This search targets a volume per atom of 11.48 Å³, within 0.04 Å³, for ZrAl4C4 (P-3m1). The variable is the pressure, and MACE-MPA-0 calculations in MACE 0.3.16 supply each value. Only the settings 0, 4, 8, 12 and 16 GPa enter the calculations, so the answer must come from among them.

We begin at 0 GPa and obtain 11.97 Å³. The search now has a value that is too high. Because pressure lowers the volume per atom, it turns to 4 GPa, and this run produces 11.72 Å³.

A straight line through the last two runs reaches the target at about 7.8 GPa. The nearest available setting is 8 GPa, and it gives 11.50 Å³. With this result inside the tolerance, the search concludes.

All of these runs appear in the following table, in the order in which they were carried out.

```
pressure (GPa)  volume per atom (Å³)
0                              11.97
4                              11.72
8                              11.50
```